Here we search for the biaxial strain in the plane normal to [111] that gives Be2C (Fm-3m) a pressure of 6.73 GPa, to within 0.70 GPa. The calculations are done with PBEsol, using the unnamed code. We cannot choose any setting we like here. The only ones we can run are -2.08, -1.67, -1.25, -0.83, -0.42, +0.42, +0.83, +1.25, +1.67, +2.08 and +2.5 %.

As a starting point we choose +2.5 %, and the calculation gives −7.96 GPa. Let us use what we know from physics. The current value is too low, and stretching a crystal lowers the pressure in it. That points us toward +1.25 %, and the calculation gives −4.21 GPa. A linear estimate from the last two runs puts the target at about −2.40 %. The nearest setting we can use is −2.08 %, which gives 8.15 GPa. The last two runs define a straight line, and that line reaches the target near −1.70 %. The closest setting on offer is −1.67 %. It gives 6.43 GPa. This is close enough to the target of 6.73 GPa, so the search ends after four runs.